This section determines, by r2SCAN+D3(BJ)-ATM calculations in the unnamed plane-wave code, the biaxial strain in the (0001) plane that brings the mean nearest-neighbour distance of CuS (P6_3mc) to 2.233 Å within 0.001 Å. Only the settings -2.4, -1.2, 0, +1.2 and +2.4 % can be computed.

At 0 % the calculation yields 2.226 Å.

The setting +2.4 % is chosen next, since the value so far is too low and stretching a crystal usually moves its atoms apart. The calculation at +2.4 % gives 2.234 Å.

The tolerance is met, and no further runs are needed. The search took two runs.

Linear interpolation between the runs places the exact value of 2.233 Å at about +2.10 %.